This search determines the biaxial strain in the (001) plane that gives Co2NiRuSi8 (Cmmm) a strain normal to the plane of −2.836 % within 0.200 %. Each run is a PET-OMat-S calculation in UPET 0.3.1. The available settings are limited to -2, -1, +1 and +2 %.

Starting at −1 %, the result is 1.024 %. The value so far is too high. Since a crystal that is stretched in a plane usually gets thinner across it, the next setting is +1 %, which gives −1.399 %. The last two runs define a straight line that meets the target at about +2.2 %. Running at the nearest available setting, +2 %, gives −2.768 %. With this result the target of −2.836 % is met within the tolerance, after three runs in total.